Target: a density of states near the Fermi level of 1.075 states/eV per atom for Co (fcc), within 0.005 states/eV per atom. The setting varied is thickness of a film with (111) faces, and each run is carried out with PBEsol in GPAW 26.7.0. Calculations can be carried out only at 6, 10, 14 and 18 Å, so any answer is restricted to these settings.

We start at 10 Å, which gives 1.119 states/eV per atom. The result exceeds the target. To establish the direction, a further run is made at 6 Å, returning 1.269 states/eV per atom. This moved away from the target. Going in the opposite direction, 18 Å gives 1.063 states/eV per atom. The target is enclosed by the results at 10 Å and 18 Å. An intermediate setting, 14 Å, returns 1.075 states/eV per atom. The result is close enough to 1.075 states/eV per atom, and the search stops here after four runs.

All runs from this workflow are summarised in the following table, in order of execution.

```
thickness (Å)	DOS within 0.2 eV of the Fermi level (states/eV per atom)
10	1.119
6	1.269
18	1.063
14	1.075
```